For Zn3CdS4 (P3m1), the aim is to find the biaxial strain in the (10-10) plane at which the density comes to 4.29 g/cm³ within 0.01 g/cm³. Calculations with Stillinger-Weber, carried out in LAMMPS, settle the matter. Only the settings -0.75, 0, +0.75 and +1.5 % are open to calculation, which means that the value in question has to be located within this fixed set.

We begin at 0 %, where the calculation gives 4.33 g/cm³.

It is known that stretching a crystal usually lowers its density. With the current value too high, this fixes the side on which the search must continue, and the run with +1.5 % returned 4.25 g/cm³.

Drawing a straight line through the last two points, one expects the target near +0.75 %. The run at +0.75 %, the nearest setting to this, yields 4.29 g/cm³.

This meets the target 4.29 g/cm³ within the tolerance, which concludes the search after three runs.